**A crystal with the wanted density among crystals of four elements**

Which of 12 crystals of four elements reaches a density of 5.92 g/cm³, within 0.20 g/cm³? We compute candidates one by one using LDA in the unnamed code.

For guidance we list the known mean atomic mass of each candidate:

| candidate | mean atomic mass (u) |
|---|---|
| CaMgCo4O8 (Amm2) | 30.58 |
| Sr2Cu3Cl2O4 (I4/mmm) | 45.52 |
| LaBiS2O (P4/nmm) | 85.60 |
| Ti2Pt2SiGe (P-4m2) | 97.77 |
| CaCoNiSn2 (I-4m2) | 79.02 |
| BaCaRu2O6 (Imm2) | 47.55 |
| Ca2Cu3Cl2O4 (I4/mmm) | 36.88 |
| MnFeNiPt (P4mm) | 91.14 |
| ZrSnSe2S2 (P2/m) | 72.00 |
| LaYNb2O8 (C2) | 45.13 |
| Ga2In2Sb3P (Cmm2) | 95.67 |
| SrSc2TiO6 (R32) | 32.14 |

The choice follows a trend from earlier results: in crystals of four elements, the mean atomic mass and density mostly rise together, so a higher mean atomic mass points to a higher density. We begin the search at BaCaRu2O6, which yields 6.81 g/cm³. The result lies above the target. Next is Ca2Cu3Cl2O4, whose mean atomic mass is lower (36.88 u), and it yields 4.15 g/cm³. From the last two results, a straight line places the target at a mean atomic mass of about 43.98 u. LaYNb2O8, with 45.13 u, lies closest and yields 6.02 g/cm³. This crystal is the one the search looks for, so it stops here.